Which of 14 crystals that contain yttrium has a mean nearest-neighbour distance of 2.42 Å, within 0.02 Å? I calculate the mean nearest-neighbour distance with PET-MAD-S 1.6 in UPET, one candidate at a time.

I do not need to calculate the mean atomic mass. It is known for all candidates and listed here.

```
candidate         mean atomic mass (u)
LiYCu2P2 (P-3m1)                    47
Y2ScInN4 (R-3m)                     49
YAlGa2N4 (R3m)                      39
YPd3Ge (P4mm)                       96
YSc2InN4 (I-4m2)                    44
Y3ScAl2N6 (Pmmm)                    37
Y2ScAlN4 (R3m)                      38
NaY2CuS4 (Cmcm)                     49
Y4GaN5 (R3m)                        50
YSc2Ga3N6 (Cm)                      39
Y3Sc6GaN10 (Pm)                     37
YGaO3 (C2/m)                        41
YZr (WC type)                       90
YFe2Si2 (I4/mmm)                    51
```

For crystals that contain yttrium, earlier results suggest that the mean nearest-neighbour distance is mostly larger where the mean atomic mass is higher. I let this guide the search. First I calculate YSc2Ga3N6, which gives 2.10 Å. That is too low, so I turn to a crystal with a higher mean atomic mass: Y4GaN5, whose mean atomic mass is 50 u. It gives 2.17 Å. From the last two results, a straight line suggests a mean atomic mass near 89 u. I take YZr, the nearest of those left at 90 u, and obtain 3.34 Å. The result lies above the target. Next I take YFe2Si2, with a lower mean atomic mass of 51 u, and obtain 2.41 Å. So this is the crystal the search was after, and I stop here.